## Picking from crystals that contain sulfur by Debye temperature

15 crystals that contain sulfur. Looking for a Debye temperature of 501 K (within 10 K). One calculation per candidate, PET-MAD-S 1.6 in UPET. Table of candidates with their known mean atomic mass:

| candidate | structure | mean atomic mass (u) |
|---|---|---|
| Cd4TeSeS2 | P3m1 | 90 |
| GaInCdS4 | Ama2 | 61 |
| Be6Te5S | Cm | 60 |
| Hg3PbS4 | P-43m | 117 |
| Cu5TeS4 | Cm | 57 |
| Al2Cu2TeS3 | C2 | 51 |
| OsS2 | Pa-3 | 85 |
| GeSnS2 | R-3m | 64 |
| Cd10Te8SeS | Pm | 113 |
| CaWS4 | I4_1/a | 59 |
| HfWS4 | Pc | 82 |
| Ag10P2S8ICl3 | Cm | 68 |
| Cu2GeS3 | Cm | 49 |
| In4Se5S | P1 | 89 |
| Ca4S3O | Pm-3m | 34 |

Earlier results on crystals that contain sulfur: as the mean atomic mass rises, the Debye temperature mostly falls. A higher mean atomic mass usually means a lower Debye temperature. This guides which candidate to try.

Run 1 is Be6Te5S. Its Debye temperature comes out at 358 K. Under target, so lower mean atomic mass next. Candidate Cu2GeS3, mean atomic mass 49 u. Result: 299 K. Cu2GeS3 breaks the trend. Cannot rely on mean atomic mass alone. Search goes on. Under target, so lower mean atomic mass next. Candidate Ca4S3O, mean atomic mass 34 u. Result: 502 K. That matches the target of 501 K. This is the crystal we looked for.